## Uniaxial strain along x as a control on the volume per atom of ZrSi (rock salt)

This search targets a volume per atom of 19.16 Å³, within 0.03 Å³, for ZrSi (rock salt). The variable is the uniaxial strain along x, and PBEsol calculations in the unnamed code supply each value. We restrict the runs to -2.66, 0, +0.47 and +0.96 %, and no intermediate settings are computed.

Starting at +0.96 %, we find 19.24 Å³. The search now has a value that is too high. Because stretching a crystal usually gives it more volume, it turns to 0 %, and this run produces 19.06 Å³.

The two most recent runs define a straight line that meets the target at about +0.53 %. The run at +0.47 %, the nearest available setting, gives 19.15 Å³. This meets the target of 19.16 Å³ within the tolerance, so no further runs are needed.